Which of 9 crystals of space group P4mm has a density of states at the Fermi level of 0.45 states/eV per atom, within 0.01 states/eV per atom? The density of states at the Fermi level is calculated for one candidate at a time with PBEsol in VASP.

The table lists the volume per atom of each candidate as obtained in earlier calculations.

| candidate | volume per atom (Å³) |
|---|---|
| PdPtGe2 | 15.6 |
| VWSi3Ge | 13.4 |
| CoBiO3 | 11.2 |
| CoAsO3 | 10.3 |
| NiSbO3 | 11.0 |
| RuWSi3Ge | 13.6 |
| CoSbO3 | 10.9 |
| CrSbO3 | 11.6 |
| TiCoCu2 | 12.1 |

Among crystals of space group P4mm, a larger volume per atom has mostly gone with a lower density of states at the Fermi level in earlier results. The choice of candidates follows this rule. For VWSi3Ge, the first candidate, the density of states at the Fermi level comes out as 0.33 states/eV per atom. Since the value is too low, CrSbO3 follows, with its smaller volume per atom of 11.6 Å³. The result is 0.16 states/eV per atom. Contrary to the rule of thumb, CrSbO3 departs further from the target, showing that volume per atom does not decide alone. To raise the result, CoAsO3, with a smaller volume per atom of 10.3 Å³, is calculated next: 0.51 states/eV per atom. A straight line through the last two results puts the target at a volume per atom of about 10.5 Å³. Of those left, CoSbO3 comes nearest (10.9 Å³) and gives 0.45 states/eV per atom. It is thus the crystal sought, found after four runs.